To find a crystal with a refractive index of 2.977 (tolerance 0.050) among 15 crystals of four elements, we calculated candidates individually with PBE in the unnamed plane-wave code. Below, the candidates are listed together with their minimum direct gap, taken from earlier calculations.

```
candidate            minimum direct gap (eV)
Sr2SiN2Cl2 (C2/m)                        3.1
BaSrTi2O6 (Fm-3m)                        1.8
Ba2CaWO6 (I4/m)                          2.9
LiInTl2F6 (Fm-3m)                        4.1
K4GeCS6 (P-62m)                          1.9
Si4GePbN8 (Pm)                           1.6
CsTlSnF6 (P3m1)                          5.0
K2CdSiSe4 (I-4)                          2.0
ZnPbSeS (R3m)                            1.5
Sc3AlGaN5 (R3m)                          1.6
SiPb2N2Cl2 (C2/m)                        2.6
LiZnPS4 (I-4)                            3.0
Si4GeSnN8 (Pm)                           2.7
ScAl3Ga2N6 (P3m1)                        2.9
Cs2Pb2I3Cl3 (P-4m2)                      1.9
```

For crystals of four elements, earlier results indicate that the refractive index is mostly lower where the minimum direct gap is larger. This served as a guide in the search. For Ba2CaWO6, the first candidate, the calculated refractive index is 2.115. Being too low, the value calls for a smaller minimum direct gap. For ZnPbSeS, with 1.5 eV, the result is 2.960. With this result within the tolerance, the crystal meets the target of 2.977, and no further candidates were examined.